## A search of crystals of space group C2 for a specified band gap

From 12 crystals of space group C2, a crystal is to be identified whose band gap is 2.74 eV, within 0.20 eV. The band gap is obtained one candidate at a time from r2SCAN calculations in VASP. The geometries used here come from a relaxation carried out beforehand with PBEsol.

The table below lists the mean atomic mass of each candidate, which is already known.

| candidate | mean atomic mass (u) |
|---|---|
| AlGa3Ag4Te4Se4 | 93.4 |
| Hf2SnO6 | 63.5 |
| Si2CO6 | 18.2 |
| In2CoAuSn6 | 119.8 |
| ScInSi2O7 | 29.8 |
| TeSe2 | 95.2 |
| TaInAs | 123.6 |
| PtSn3Se2S6 | 75.1 |
| LiV2BiO7 | 39.1 |
| Al2GaInTe2Se2 | 81.5 |
| MgZn2Cd3S6 | 57.1 |
| V2MnCrO7 | 29.2 |

The choice is guided by earlier results for crystals of space group C2: where the mean atomic mass is higher, the band gap mostly takes a smaller value.

For In2CoAuSn6, the first candidate, the calculation gives 0.00 eV. The result lies below the target. The next choice is therefore PtSn3Se2S6, whose mean atomic mass of 75.1 u is lower. Its result is 1.08 eV. The value is too low. Taking MgZn2Cd3S6 next, whose mean atomic mass is 57.1 u and thus lower, gives 2.22 eV. The last two results, joined by a straight line, point to a mean atomic mass of about 48.9 u. The nearest candidate left is LiV2BiO7 (39.1 u), which gives 2.63 eV. As this agrees with the target value of 2.74 eV within the tolerance, this crystal is the one sought.